Search among films that contain nickel for a crystal with the wanted maximum atomic spin moment

We are looking for a crystal with a maximum atomic spin moment of 1.64 μB, give or take 0.08 μB, among 11 films that contain nickel. Each candidate is calculated in turn with vdW-DF, using SIESTA. The crystal structures had been relaxed beforehand with PBEsol.

For each candidate, the density of states near the Fermi level from previous calculations is listed below.

| candidate | crystal structure | film | DOS within 0.2 eV of the Fermi level (states/eV per atom) |
|---|---|---|---|
| CoNi6(100) | C2/m | 14.9 Å | 1.372 |
| Fe3Co2Ni(110) | P4/mmm | 8.0 Å | 0.702 |
| MnNi3(311) | Cu3Au type | 6.3 Å | 1.230 |
| FeNi(110) | P4/mmm | 10.5 Å | 0.885 |
| Fe3Ni(111) | Cu3Au type | 8.0 Å | 1.143 |
| Al2FeNi3(110) | – | 12 Å, Fe at the surface | 0.654 |
| CoNiRu(010) | P2_1/m | 5.1 Å | 1.627 |
| AlFeNi2(110) | – | 8 Å, Fe at the surface | 0.890 |
| CoNiB(110) | Fmmm | 7.1 Å | 0.979 |
| CoNi2(0001) | CdI2 type | 6.0 Å | 1.377 |
| Ni2Pd(001) | C2/c | 10.5 Å | 1.635 |

The choice is steered by earlier results for films that contain nickel, in which density of states near the Fermi level and maximum atomic spin moment mostly move in opposite directions, a higher density of states near the Fermi level going with a smaller maximum atomic spin moment.

The calculation for AlFeNi2(110), the first candidate, gives 2.98 μB. Since that is too high, CoNi6(100) is run next for its higher density of states near the Fermi level (1.372 states/eV per atom). It gives 1.66 μB. This crystal meets the target of 1.64 μB, so no further candidates need checking.